For CuAg2Sn (P2_1/m), the mean nearest-neighbour distance should come to 2.779 Å, within 0.002 Å. Calculations with PBEsol in SIESTA determine the biaxial strain in the (001) plane needed. Calculations are available only at the following settings: 0, +1, +2 and +3 %.

A first calculation at 0 % yields 2.748 Å.

The value so far is too low. Since stretching a crystal usually moves its atoms apart, the next run moves to +2 %, which gives 2.771 Å.

From the last two runs, a linear estimate gives about +2.7 %. The closest available setting, +3 %, yields 2.780 Å.

Here the result meets the tolerance, and the search ends.